Finding the biaxial strain in the (0001) plane at which Li3N (P6/mmm) reaches a target band gap

Which biaxial strain in the (0001) plane gives Li3N (P6/mmm) a band gap of 1.071 eV? We accept results within 0.005 eV. The calculations use PySCF 2.15.1 with LDA. The crystal structures were relaxed beforehand with PBEsol. The available settings are -2.4, -1.2, 0, +1.2 and +2.4 %. Runs at any other setting are not possible.

We start at 0 %. The result is 1.101 eV.

The value is too high. We do not yet know the direction, so a second run is made at −2.4 %. The result is 1.042 eV.

Fit a straight line to the last two points. It predicts the target at about −1.2 %. So we try −1.2 %, which gives 1.073 eV.

This meets the target. The search is over after three runs.